The question is which of 10 crystals of three elements has a minimum direct gap of 3.0 eV, within 0.2 eV. I calculate the minimum direct gap for one candidate at a time with HSE12 in VASP 6.6.1. The geometries had been relaxed with HSE06 before I ran these calculations. I use the known mean atomic mass of each candidate, given in this table:

```
candidate           mean atomic mass (u)
AgInTe2 (I-42d)                    119.5
Al2BAs3 (Imm2)                      48.3
BaCu2O2 (I4_1/amd)                  59.3
Ge2Bi2S5 (Cm)                       80.4
GaHO2 (Pnma)                        25.7
SrCu2O2 (I4_1/amd)                  49.3
Ge2Bi2Se5 (Cm)                     106.5
CsIBr2 (R-3m)                      104.9
BaMgF4 (Cmc2_1)                     39.6
Al2TeSe2 (P1)                       67.9
```

In earlier results for crystals of three elements, the ones with a higher mean atomic mass have mostly shown a smaller minimum direct gap. This guides which candidate I try next.

1. For the first candidate, Ge2Bi2Se5, the result is 0.9 eV.
2. The last value is too low. I continue with Ge2Bi2S5, whose mean atomic mass of 80.4 u is lower, and get 1.2 eV.
3. With the result below the target, I go to a lower mean atomic mass and calculate BaCu2O2 (59.3 u). It gives 3.1 eV.

This crystal is the one I was looking for, so the search ends here.